I have 14 crystals that contain lithium to choose from and want one with a minimum direct gap of 6.63 eV, within 0.30 eV. The minimum direct gap is calculated with r2SCAN+D4 in VASP, candidate by candidate.

I do not need to calculate the mean atomic mass. It is known for all candidates and listed here.

| candidate | mean atomic mass (u) |
|---|---|
| LiSbO3 (R-3) | 35.3 |
| Li2CuSb (F-43m) | 49.8 |
| Li5BiO (F-43m) | 37.1 |
| BaLiLaTeO6 (F-43m) | 50.7 |
| LiAsO3 (R-3) | 26.0 |
| LiBiO3 (R-3) | 52.8 |
| Li2Se (antifluorite) | 31.0 |
| LiHO (P4/nmm) | 8.0 |
| LiAl2AgO4 (P-6m2) | 29.1 |
| LiCl (zinc blende) | 21.2 |
| Li2AgSb (F-43m) | 60.9 |
| LiCl (wurtzite) | 21.2 |
| LiHF2 (R-3m) | 11.5 |
| LiF (rock salt) | 13.0 |

Among crystals that contain lithium, a higher mean atomic mass mostly goes with a smaller minimum direct gap, as earlier results show. This tells me which candidate to try. I start with LiHF2, whose minimum direct gap comes out as 9.39 eV. Too high, so the next candidate should have a higher mean atomic mass. I pick LiAsO3, with 26.0 u, which gives 4.86 eV. That is too low, so I turn to a crystal with a lower mean atomic mass: LiF, whose mean atomic mass is 13.0 u. It gives 10.69 eV. The result lies above the target. Next I take LiCl (zinc blende), with a higher mean atomic mass of 21.2 u, and obtain 6.76 eV. With this crystal I have found the one with 6.63 eV, after four runs in all.